**Pressure as a handle on the density of LaV2AgO6 (P4/mmm)**

The question is at which pressure the density of LaV2AgO6 (P4/mmm) reaches 6.53 g/cm³, within 0.01 g/cm³. I answered it with PBE calculations in VASP. Only 0, 2, 4 and 8 GPa are available as settings for the runs, so intermediate values can't be checked directly.

The first run, at 0 GPa, gives 6.47 g/cm³. As the value is too low and pressure raises the density, the search shifts to 2 GPa. That run gave 6.53 g/cm³. This one is inside the tolerance, which ends the search.